**Biaxial strain in the (010) plane as a route to a target effective electron mass in Nb2O5 (Pmmn)**

Which biaxial strain in the (010) plane gives Nb2O5 (Pmmn) an effective electron mass of 0.773 mₑ, within 0.008 mₑ, is determined here by calculations with r2SCAN in VASP 6.6.1. Runs could be performed at 0, +0.75, +1.5 and +2.25 % and at no other settings.

The first run, at 0 %, gives 0.663 mₑ. With the first run placed at the extreme end of the range and its result too low, the search could only move in one direction. +0.75 % was therefore tried next, giving 0.714 mₑ. A straight line through the last two runs reaches the target at about +1.62 %. The nearest available setting is +1.5 %, which gives 0.770 mₑ. Since this is within the tolerance of the target value, the search was complete after three runs.